**Biaxial strain in the (001) plane required for a target density in RbAlCuN2 (P-4m2)**

This search finds the biaxial strain in the (001) plane for which RbAlCuN2 (P-4m2) reaches a density of 3.958 g/cm³, with a tolerance of 0.004 g/cm³. Runs use PET-OMat-S in UPET 0.3.1. Runs are possible only at 0, +0.5, +1 and +1.5 %.

A first calculation at 0 % yields 3.985 g/cm³.

The value is too high. Since stretching a crystal usually lowers its density, the next run uses +1 %, which gives 3.927 g/cm³.

A straight line through the last two runs reaches the target near +0.47 %. The nearest available setting, +0.5 %, gives 3.956 g/cm³.

This is close enough to 3.958 g/cm³. The search is complete.